# Screening of films with (10-10) faces for a target surface energy

It was to be determined which of 11 films with (10-10) faces has a surface energy of 3.816 J/m² within 0.100 J/m². Candidates were calculated one after the other using UPET 0.3.1 at the PET-MAD-S 1.6 level.

Values of mean nearest-neighbour distance from earlier calculations are collected below for all candidates.

\begin{tabular}{lrrr}
\hline
candidate & crystal structure & film & mean nearest-neighbour distance (Å) \\
\hline
Ba3BiN(10-10) & P6\_3/mmc & 13.5 Å & 2.88 \\
Al3Pt2(10-10) & P-3m1 & 7.3 Å & 2.47 \\
InN(10-10) & wurtzite & 6.1 Å & 2.06 \\
NiS(10-10) & NiAs type & 11.8 Å & 2.32 \\
Ti2CN(10-10) & R-3m & 5.2 Å & 1.94 \\
MnCu(10-10) & R-3m & 4.2 Å & 2.24 \\
CdPbS2(10-10) & R-3m & 5.8 Å & 2.57 \\
LiCdCu2(10-10) & P6\_3/mmc & 11.0 Å & 2.50 \\
HfGaNi(10-10) & P-62m & 17.6 Å & 2.53 \\
Ta2C(10-10) & CdI2 type & 10.8 Å & 2.15 \\
Mg2ZnO3(10-10) & P-3m1 & 5.2 Å & 1.94 \\
\hline
\end{tabular}

The selection is guided by earlier results for films with (10-10) faces, in which a larger mean nearest-neighbour distance mostly went with a lower surface energy.

The first candidate was InN(10-10), for which a surface energy of 1.315 J/m² was obtained.

Since the last result was too low, a candidate with a smaller mean nearest-neighbour distance was taken. For Ti2CN(10-10) (1.94 Å), 3.862 J/m² was obtained.

The target of 3.816 J/m² is thus met within the tolerance, and the search is concluded after two runs.